**Search among crystals of space group Cmmm for a target static permittivity**

The search covers 13 crystals of space group Cmmm. Static permittivity is calculated successively with PBE in VASP until a value within 0.80 of 21.54 is found.

The minimum direct gap of each candidate is known from earlier calculations:

\begin{tabular}{lr}
\hline
candidate & minimum direct gap (eV) \\
\hline
Ba2I2O & 2.644 \\
Na6BrCl5 & 4.796 \\
LiInO2 & 1.401 \\
CaMgF4 & 6.670 \\
ZrSnO4 & 2.011 \\
MgZnO2 & 2.013 \\
MgZnF4 & 4.834 \\
MgHgF4 & 2.349 \\
ZrSiO4 & 1.401 \\
ZrGeO4 & 1.298 \\
ScSbO4 & 1.437 \\
MgZnCl4 & 3.298 \\
HfSn3O8 & 1.623 \\
\hline
\end{tabular}

In earlier results for crystals of space group Cmmm, minimum direct gap and static permittivity mostly move in opposite directions: a larger minimum direct gap means a lower static permittivity. This informs which candidate is tried. First calculated: ZrSiO4, with a static permittivity of 33.47. Since the value is above the target, MgZnCl4 is chosen for its larger minimum direct gap (3.298 eV). Result: 21.50. Search complete: this crystal meets 21.54.